The question addressed here is which of 9 crystals that contain chlorine has a density of 3.9 g/cm³, within 0.1 g/cm³. The density is calculated for one candidate at a time with PBEsol in Quantum ESPRESSO.

The following table lists the candidates together with their mean atomic mass, which is already known.

```
candidate             mean atomic mass (u)
Ba10P5Br4Cl (R-3m)                   94.16
SrLa2P2Cl2 (Cc)                      71.18
Na2InH4ClO4 (P4/nmm)                 22.02
NaBCl4 (Cmcm)                        29.27
RbK2ScCl6 (Fm-3m)                    42.13
CsRbInAgCl6 (F-43m)                  65.38
Cs4HfGeCl12 (R-3m)                   67.12
SrCl2 (I4_1/amd)                     52.84
K2HgCl2F2 (I4/mmm)                   55.38
```

The choice of candidates rests on earlier findings for crystals that contain chlorine, according to which their mean atomic masses and densities mostly increase together. Starting with NaBCl4, the calculated density amounts to 2.0 g/cm³. This result is too low, so a crystal with a higher mean atomic mass is taken next: SrLa2P2Cl2, whose mean atomic mass is 71.18 u. It gives 4.6 g/cm³. According to a straight line through the two most recent results, the target corresponds to a mean atomic mass of about 59.90 u. The candidate closest to this value is K2HgCl2F2, with 55.38 u, and it produces 3.5 g/cm³. A linear estimate from the last two results puts the target near a mean atomic mass of 61.13 u. Of the candidates still available, CsRbInAgCl6, at 65.38 u, is closest, and its calculation yields 3.9 g/cm³. The value lies within the tolerance of the target, and the crystal sought has been identified after four runs.